Which of 9 point defects in crystals that contain lead reaches a maximum gap near the Fermi level of 1.2 eV, within 0.1 eV? To answer this, the maximum gap near the Fermi level is computed with PBE+D3(BJ) in VASP 6.6.1 for one candidate at a time.

Each candidate's distance to the site's neighbours has been calculated before, and the table below summarizes these results.

| candidate | crystal structure | defect | mean distance to neighbours (Å) |
|---|---|---|---|
| SnPb2I4Br2 | P3m1 | Te-doped, cell of 36 atoms | 3.120 |
| CdPbI4 | P3m1 | Au-doped, cell of 24 atoms | 3.015 |
| ZnPbSeS | P3m1 | In-doped, cell of 32 atoms | 2.654 |
| PbI2 | CdI2 type | Sb-doped, −0.75% biaxial strain in the (0001) plane, cell of 27 atoms | 3.126 |
| SnPbI4 | R-3m | 25% Te | 3.044 |
| CdPbTe2 | R3m | In-doped, cell of 28 atoms | 2.897 |
| ZnPb3O4 | P4mm | 16.7% In | 2.215 |
| SnPb2I6 | P-3m1 | Te-doped, cell of 36 atoms | 3.112 |
| SnPbO2 | P4/nmm | 12.5% N, +1.6% biaxial strain in the (001) plane | 2.290 |

The choice is guided by earlier results for point defects in crystals that contain lead, where the maximum gap near the Fermi level is mostly larger when the distance to the site's neighbours is larger.

For In-doped ZnPbSeS, the first crystal calculated, the maximum gap near the Fermi level is 0.4 eV. This is too low, so the next candidate should have a larger distance to the site's neighbours. The choice is Sb-doped PbI2, whose distance to the site's neighbours is 3.126 Å, and it gives 1.9 eV. A linear estimate based on the last two results points to a distance to the site's neighbours of about 2.906 Å, so In-doped CdPbTe2, whose distance to the site's neighbours of 2.897 Å is nearest among those left, is calculated next. It gives 0.3 eV. Drawing a straight line through the two most recent results places the target near a distance to the site's neighbours of 3.026 Å. The nearest remaining crystal is Au-doped CdPbI4, at 3.015 Å, which yields 1.2 eV. This crystal satisfies the target within the tolerance, which ends the search after four runs.